Which of 12 crystals that contain silicon has a maximum zone-centre phonon frequency without LO shift of 253.4 cm⁻¹, within 30.0 cm⁻¹? To find out, we calculate the maximum zone-centre phonon frequency without LO shift for one candidate after another with PET-OMat-S in UPET.

For each candidate, the mean nearest-neighbour distance is known from earlier work, and the table below summarises it.

| candidate | structure | mean nearest-neighbour distance (Å) |
|---|---|---|
| MnAg2Si | Heusler | 2.764 |
| Ta2SiGe3 | Amm2 | 2.747 |
| Fe6SiGe | P4/mmm | 2.527 |
| Si3Sn2C3 | Cm | 1.918 |
| SiGe2Pb | P-4m2 | 2.545 |
| Zr3SiGe2N8 | Pm | 1.890 |
| SrLi2Si2 | I4/mmm | 2.672 |
| NiSiGe | half-Heusler | 2.418 |
| Zr2Hf3Ti2Si5 | C2 | 2.719 |
| Si6Ge3C | Cm | 2.230 |
| IrRu3Si4 | Pm | 2.439 |
| VAlSiC | R3m | 2.167 |

Among crystals that contain silicon, a larger mean nearest-neighbour distance has mostly gone together with a lower maximum zone-centre phonon frequency without LO shift in earlier results. We use this to choose the next candidate.

A first calculation for SrLi2Si2 gives a maximum zone-centre phonon frequency without LO shift of 431.4 cm⁻¹.

The target lies below this value. The next crystal should have a larger mean nearest-neighbour distance, and MnAg2Si, at 2.764 Å, is chosen. Its result is 173.8 cm⁻¹.

Fitting a straight line through the two most recent results gives a mean nearest-neighbour distance of about 2.736 Å, and the nearest remaining candidate, Ta2SiGe3 at 2.747 Å, yields 276.6 cm⁻¹.

This is the crystal we were looking for, so the search ends here, after three runs.